Crystals of space group Pmm2 screened by mean nearest-neighbour distance

Question: which of the 9 crystals of space group Pmm2 has a mean nearest-neighbour distance of 2.3554 Å, within 0.0300 Å? The mean nearest-neighbour distance is calculated with PBEsol in VASP, one candidate at a time. Candidates and their known mean atomic mass:

```json
[
  {"candidate": "HfTa3Si4", "mean atomic mass (u)": 104.21},
  {"candidate": "Si3Ge2SnC2", "mean atomic mass (u)": 46.53},
  {"candidate": "NiIrSi2", "mean atomic mass (u)": 76.77},
  {"candidate": "ZnAg7", "mean atomic mass (u)": 102.56},
  {"candidate": "TaWCN", "mean atomic mass (u)": 97.70},
  {"candidate": "Hf3NbO8", "mean atomic mass (u)": 63.03},
  {"candidate": "SnPb3S4", "mean atomic mass (u)": 108.57},
  {"candidate": "ZnCd3Cu4Ag4", "mean atomic mass (u)": 90.69},
  {"candidate": "NbW3Si3Ge", "mean atomic mass (u)": 100.16}
]
```

Among crystals of space group Pmm2, a higher mean atomic mass has mostly gone with a larger mean nearest-neighbour distance in earlier results. The choice of candidate follows this trend.

Starting with Si3Ge2SnC2, the mean nearest-neighbour distance comes out as 2.0705 Å. The result falls short of the target. Next: Hf3NbO8, whose mean atomic mass is higher (63.03 u). Result: 2.0484 Å. Result for Hf3NbO8: further from the target, against expectation from mean atomic mass. The search continues nonetheless. Since the last result is too low, the next candidate has a higher mean atomic mass: ZnCd3Cu4Ag4, at 90.69 u, giving 2.6301 Å. The last two results, joined by a straight line, place the target near a mean atomic mass of 77.63 u. NiIrSi2, with 76.77 u, comes nearest and gives 2.3579 Å. This meets the target of 2.3554 Å, so the search ends with this crystal.